**Locating the biaxial strain in the (001) plane at which MnPS3 (C2/m) attains a given volume per atom**

For MnPS3 (C2/m), the biaxial strain in the (001) plane is sought at which the volume per atom equals 19.597 Å³ to within 0.050 Å³. The calculations employ rev-vdW-DF2 and were run in VASP. Calculations can be carried out only at the following settings: -1, 0, +1 and +2 %.

The initial run was made at 0 % and produced 19.928 Å³. It is established that stretching a crystal usually gives it more volume. Given that the value so far is too high, the next setting to examine is -1 %, and its result is 19.610 Å³. The result is within the tolerance, so no further runs are required.